To identify which of 10 crystals with the spinel structure has an elastic constant C44 of 83 GPa within 1 GPa, we calculate the candidates one at a time with PBE in GPAW.

The table below lists the volume per atom of each candidate from earlier calculations.

\begin{tabular}{lr}
\hline
candidate & volume per atom (Å³) \\
\hline
CaY2Se4 & 30.95 \\
ZnAl2Se4 & 21.82 \\
Mg2PbO4 & 12.31 \\
HgAl2Se4 & 23.78 \\
Y2MgSe4 & 28.40 \\
In2CdSe4 & 27.48 \\
CaRh2O4 & 12.92 \\
Al2CdSe4 & 23.47 \\
CaLu2S4 & 26.10 \\
Y2ZnSe4 & 27.24 \\
\hline
\end{tabular}

In earlier results for crystals with the spinel structure, the elastic constant C44 is mostly lower where the volume per atom is larger. This guides which candidate we examine next.

1. The first candidate, Y2ZnSe4, gives 27 GPa.
2. This is too low, so we turn to a crystal with a smaller volume per atom: CaRh2O4, with 12.92 Å³, gives 58 GPa.
3. To bring the value up, we select Mg2PbO4, whose volume per atom of 12.31 Å³ is smaller, and obtain 83 GPa.

With this result, the search finds the crystal that matches the target of 83 GPa.